Target mean nearest-neighbour distance for SiGe5N8 (Pm): search over biaxial strain in the (001) plane

For SiGe5N8 (Pm), the biaxial strain in the (001) plane is varied until the mean nearest-neighbour distance comes to 1.811 Å within 0.001 Å. Runs use UPET 0.3.1 with PET-OMat-S. Only the settings -3.6, -2.4, -1.2 and 0 % are available for runs.

Starting at 0 %, the result is 1.819 Å.
With the value too high, the search moves toward -1.2 % because stretching a crystal usually moves its atoms apart. That run gives 1.811 Å.
This is within the tolerance, so the search ends.